Finding the shear strain between [001] and [110] that gives CaTl (CsCl type) its target mean nearest-neighbour distance

The question for CaTl (CsCl type) is at which shear strain between [001] and [110] its mean nearest-neighbour distance reaches 3.342 Å, within 0.003 Å. We answer it with PBE calculations in the unnamed plane-wave code. The settings available for runs are 0, +1.12, +2.25 and +3.38 %, and only those.

The first run, at 0 %, gives 3.379 Å. Too high at the very first setting, which was already at the edge of the range. So the search can only continue on one side, and +1.12 % is the next stop. It returns 3.361 Å.

A straight line through the last two runs reaches the target at about +2.3 %. The nearest available setting is +2.25 %, which gives 3.343 Å. That result is within the tolerance, which wraps up the search after three runs.